The aim was a minimum direct gap of 0.439 eV for In2AsP (R3m), within 0.002 eV, by varying the biaxial strain in the (0001) plane. Calculations used SCAN in VASP. Before these calculations, the structures were relaxed with PBEsol. Only -2, -1, 0, +1 and +2 % are available as settings for the runs.

The run at 0 % gives 0.408 eV.

Since the result is too low, we tried +2 % to see the trend. It gives 0.235 eV.

The value moved away from the target. The next run, at -1 % on the other side, gives 0.435 eV.

The value moved toward the target but did not reach it. The next run, at -2 %, gives 0.440 eV.

The result is close enough to 0.439 eV, so no further runs were needed.

Interpolated between runs, 0.439 eV is reached at about -1.80 %.